### Density of Al5Ni2Ru3 (P2/m) as a function of biaxial strain in the (001) plane

Runs with MACE-MPA-0 in MACE are used to find the biaxial strain in the (001) plane at which Al5Ni2Ru3 (P2/m) reaches a density of 6.939 g/cm³. A deviation of up to 0.010 g/cm³ is accepted. We can run at -0.75, 0, +0.75 and +1.5 %. No other settings are possible.

The first run, at +0.75 %, gives 7.007 g/cm³. The value so far is too high. We know that stretching a crystal usually lowers its density. This points to +1.5 % as the next setting. It gives 6.942 g/cm³. That is within the tolerance. The search ends at +1.5 %, with 6.942 g/cm³, after two runs.